At which strain along [110] under uniaxial stress does the volume per atom of NiSi2 (fluorite) come to 12.93 Å³, within 0.01 Å³? Calculations with PBEsol in VASP give the answer. Calculations are available only at the following settings: -3, -2, -1 and 0 %.

The search begins with a run at −2 %. The result is 12.96 Å³. At this point the result is too high. It is known that stretching a crystal usually gives it more volume. The search therefore continues with −3 %, and the value becomes 12.93 Å³. Since this is within the tolerance, the search is complete.